We look among 15 crystals of space group Pm for one with a mean nearest-neighbour distance of 2.21 Å, within 0.02 Å. The mean nearest-neighbour distance is calculated with PBE+D3(BJ) in VASP 6.6.1, one candidate after another. The known values of the mean atomic mass for all candidates are collected in the table below.

```
candidate	mean atomic mass (u)
Nb4Se7S	79.7
Nb2W2SeS7	71.4
NbWTeS3	83.4
Zr3VSe6S2	71.9
YTaSe2S4	69.5
ScBiSb2Te3Se3	111.7
TaWMo2Te8	131.5
Ge4Se7S	72.9
Sb8Te4SeS7	89.4
Sb4TeSe3S2	91.6
HfTiBrN2Cl	61.6
TaPtAs2Br2	114.3
W3MoSe6S2	98.8
Bi2Sb2Te3Se3	128.1
TaNbW2Se7S	102.2
```

The search is guided by a trend seen in earlier results for crystals of space group Pm, namely that those with a higher mean atomic mass mostly also have a larger mean nearest-neighbour distance.

Starting with YTaSe2S4, we obtain a mean nearest-neighbour distance of 2.38 Å. Too high. Following the rule of thumb, we move to a lower mean atomic mass and calculate HfTiBrN2Cl (61.6 u), which gives 2.21 Å. This crystal therefore meets the target of 2.21 Å within the tolerance, and the search ends after two runs.